At which pressure does the lattice parameter a of MgZnBrN (R3m) reach 3.3354 Å, within 0.0008 Å? We answer this with a series of PBE+D3(BJ) calculations in Quantum ESPRESSO. Only the settings 0, 0.5, 1 and 1.5 GPa were available for the calculations, and any answer must be drawn from them.

At 0 GPa, the initial run gives 3.3512 Å. The value so far was too high. Because pressure usually shortens the lattice parameters, the next run used 1 GPa, which gave 3.3404 Å.

Drawing a straight line through the last two results places the target near 1.46 GPa. The run at 1.5 GPa, the nearest possible setting, gives 3.3351 Å. The result falls within the tolerance, which ends the search after three runs.